At which share of Pb replaced by Ge does the density of SnPb3Se4 (Pm-3m) come to 6.35 g/cm³, within 0.10 g/cm³? We answer this with PBEsol calculations in VASP 6.6.1. Calculations are available only at 0, 33.3, 66.7 and 100 %.

Starting at 100 %, we obtain 5.92 g/cm³. Because the first run, at the end of the range, produced a value below the target, the search continued on the only side left. The run at 66.7 % gave 6.60 g/cm³. The search ends unsuccessfully: 66.7 % and 100 % are neighbours whose results enclose 6.35 g/cm³, yet both miss the tolerance. Interpolating linearly gives about 79 %. Of the two, 66.7 % is closer, at 6.60 g/cm³.